Using PBE as run in SIESTA, calculations are performed for GeSn2Se6 (single layer) at several values of the share of Se replaced by Te until its mean nearest-neighbour distance lies within 0.0080 Å of 2.7567 Å. It should be kept in mind that the runs are restricted to the settings 0, 33.3, 50, 83.3 and 100 %.

As a starting point, a run at 50 % yields 2.7811 Å. The result so far is too high, but with only one point the direction of change is not yet known. A second run at 100 % gives 2.9400 Å.

The last step went in the wrong direction, so the next run is made on the other side, at 33.3 %. It gives 2.7606 Å. This is close enough to the target to end the search, which took three runs in total.

The following table gathers the runs described above and gives them in the order in which they were done.

| share replaced (%) | mean nearest-neighbour distance (Å) |
|---|---|
| 50 | 2.7811 |
| 100 | 2.9400 |
| 33.3 | 2.7606 |